We have 13 crystals that contain fluorine and want one with an effective electron mass of 0.498 mₑ, give or take 0.020 mₑ. Each candidate gets its own WC calculation in FLEUR MaX-R8.1. The atomic positions and cell shapes are relaxed beforehand with PBEsol.

Earlier work has calculated the minimum direct gap for all candidates. The table lists them.

| candidate | structure | minimum direct gap (eV) |
|---|---|---|
| Na3Li2F5 | R-3m | 6.9 |
| BaAgTeF | P4/nmm | 1.6 |
| CdF2 | fluorite | 3.4 |
| CaAgTeF | P4/nmm | 1.3 |
| ScTlF4 | P4/mmm | 4.5 |
| InF3 | R-3c | 4.3 |
| Cs2CuBiF6 | Fm-3m | 1.6 |
| LiF | rock salt | 9.1 |
| KSnF3 | cubic perovskite | 1.5 |
| CaClF | P4/nmm | 5.5 |
| CsMgF3 | cubic perovskite | 6.9 |
| Cs2InBiF6 | Fm-3m | 1.9 |
| SrBrF | P4/nmm | 5.0 |

Earlier results for crystals that contain fluorine show that those with a larger minimum direct gap mostly have a larger effective electron mass as well. This trend guides the choice of candidates. The first candidate is Cs2InBiF6, and its effective electron mass comes out at 0.416 mₑ. The result falls short. The next candidate, CdF2, has a larger minimum direct gap of 3.4 eV and yields 0.374 mₑ. CdF2 goes the wrong way, which shows that the minimum direct gap alone does not decide the outcome. We carry on. To raise the value, we try SrBrF, with a minimum direct gap of 5.0 eV, which is larger. It returns 0.505 mₑ. This is the crystal the search is after, found after three runs.